For Sr2TiNbO6 (I4/m), which biaxial strain in the (001) plane gives a mean nearest-neighbour distance of 2.0963 Å, to within 0.0040 Å? Calculations with AM05, run in SIESTA 5.4.2, will tell us. Calculations can only be run at the following settings: -3, -1.5, 0 and +3 %.

A first run at 0 % yields 2.1212 Å. The value so far is too high. Since stretching a crystal usually moves its atoms apart, the next setting should be −3 %, which gives 2.0817 Å. A straight line through the last two runs reaches the target at about −1.9 %. The nearest available setting is −1.5 %, which gives 2.0980 Å. That is within the tolerance, so the search finishes after three runs.